**Finding the share of Cu replaced by Ag at which ZrZnCu2Se4 (I-42m) reaches a given reflectance at 589 nm**

Consider ZrZnCu2Se4 (I-42m). Calculations with PBEsol in VASP 6.6.1 are used to find the share of Cu replaced by Ag at which its reflectance at 589 nm equals 40.3 %, to within 0.2 %. We are restricted to the settings 0, 25, 50, 75 and 100 %, and no other runs can be performed.

At 50 %, the starting point, the result is 40.7 %.

The value is above the target. Since one run alone does not show the direction, we try 75 % next and obtain 40.2 %.

The result lies within the tolerance, and the search for 40.3 % is complete after two runs.

To hit 40.3 % exactly, interpolation between the runs suggests a setting of about 70.0 %.